Among 15 films with (11-20) faces, we seek one with an electron affinity of 4.6 eV within 0.1 eV. The electron affinity is calculated for one candidate at a time with LDA in Quantum ESPRESSO. The crystal structures entering these calculations had been optimized with PBE. Earlier calculations provide the band gap for every candidate, as summarised in the following table.

| candidate | crystal structure | film | band gap (eV) |
|---|---|---|---|
| GeTe(11-20) | R3m | 16.9 Å | 0.629 |
| In2PN(11-20) | P3m1 | 7.8 Å | 0.575 |
| Li4SeS(11-20) | R-3m | 8.3 Å | 3.145 |
| ZnO(11-20) | wurtzite | 9.9 Å | 1.196 |
| BaSrF4(11-20) | R-3m | 8.6 Å | 5.587 |
| InBP2(11-20) | R3m | 7.4 Å | 0.545 |
| AlGaInAs3(11-20) | P3m1 | 10.4 Å | 0.836 |
| MgAl2N2(11-20) | R-3m | 9.1 Å | 0.823 |
| Pb2TeSe(11-20) | R-3m | 9.0 Å | 0.962 |
| AlInSbAs(11-20) | R3m | 8.8 Å | 0.823 |
| Si2GeC(11-20) | P3m1 | 7.1 Å | 0.313 |
| ZnBeTeS(11-20) | R3m | 7.8 Å | 1.860 |
| CdSiN2(11-20) | R3m | 9.5 Å | 0.349 |
| InAlSb2(11-20) | R3m | 11.4 Å | 0.602 |
| GaAlN2(11-20) | P3m1 | 9.5 Å | 2.212 |

As earlier results for films with (11-20) faces show, candidates whose band gap is larger usually have an electron affinity that is smaller. The search is steered by this trend.

1. We begin with CdSiN2(11-20), for which the electron affinity comes out as 5.1 eV.
2. The result being too high, the search proceeds to Pb2TeSe(11-20), whose band gap of 0.962 eV is larger. It returns 4.1 eV.
3. A straight line through the last two results places the target at a band gap of about 0.655 eV. Among the remaining candidates, GeTe(11-20) (0.629 eV) comes closest and gives 4.4 eV.
4. With the result too low, InBP2(11-20) is selected for its smaller band gap (0.545 eV). Its calculated value is 4.7 eV.

This identifies the crystal sought, and no further candidates need to be examined.